## Ge3N4 (P6_3/m): finding the biaxial strain in the (0001) plane that gives a chosen mean nearest-neighbour distance

For Ge3N4 (P6_3/m), the mean nearest-neighbour distance depends on the biaxial strain in the (0001) plane. Runs with PET-OMat-S in UPET are used to find where it equals 1.859 Å, within 0.001 Å. Calculations can be run only at the settings -1, 0, +1 and +2 %.

We begin at 0 %. The result is 1.852 Å. At this stage the value is too low. Because stretching a crystal usually moves its atoms apart, the search moves to +2 %. The result is 1.866 Å. By a linear estimate, the target lies at about +1.0 %. The closest setting we can use is +1 %, which gives 1.860 Å. This meets the target of 1.859 Å. The setting is +1 %, with a value of 1.860 Å, found after three runs.